Our target is an in-plane stress of 0.9 GPa for Ga2SbAs (P-4m2), with a tolerance of 0.2 GPa. The quantity to vary is the biaxial strain in the (100) plane. Calculations are done with PBEsol in VASP 6.6.1. The calculations are limited to the settings -1.6, -0.8, +0.8 and +1.6 %.

The first run is at +1.6 %. It gives 1.9 GPa. Physics helps here: more stretching needs more tensile stress. The current value is too high. So we move to -0.8 %. Its result is -1.0 GPa.

The linear estimate is +0.77 %. Of the available settings, +0.8 % is nearest. It yields 1.0 GPa. This lies within the tolerance, so we are done.

Here are all the runs in a single table. The rows follow the sequence of the work.

| strain (%) | in-plane stress (GPa) |
|---|---|
| 1.6 | 1.9 |
| -0.8 | -1.0 |
| 0.8 | 1.0 |